The question is which of 10 films with (11-20) faces has an ionisation energy of 5.908 eV, within 0.060 eV. I calculated the ionisation energy with r2SCAN in VASP 6.6.1, one candidate at a time. Structural relaxation was done separately, with PBEsol, before any of these values were calculated.

Here is the band gap for each candidate, taken from earlier calculations:

```
candidate        crystal structure    film  band gap (eV)
Mg3TeSeS(11-20)               P3m1   8.5 Å          2.931
Al2AsP(11-20)                  R3m  11.8 Å          1.398
ScGaN2(11-20)                 P3m1  10.1 Å          2.317
AlInAsP(11-20)                 R3m  10.2 Å          1.178
LiInO2(11-20)                 R-3m   6.4 Å          1.986
Al5SbAs4(11-20)                R3m   8.2 Å          1.177
KNaI2(11-20)                  R-3m   4.7 Å          4.387
LaLuCO(11-20)                  R3m   7.1 Å          0.865
Al2O3(11-20)                   R-3   9.6 Å          4.390
ZnSnN2(11-20)                 P3m1   5.1 Å          0.421
```

Looking at earlier results for films with (11-20) faces, those with a larger band gap tend to have a higher ionisation energy. I used that to pick candidates. Starting with ScGaN2(11-20), the calculated ionisation energy is 4.501 eV. That's below the target. Next is KNaI2(11-20), whose band gap is larger at 4.387 eV, and it gives 5.908 eV. This one meets the target of 5.908 eV, so the search ends here after two runs.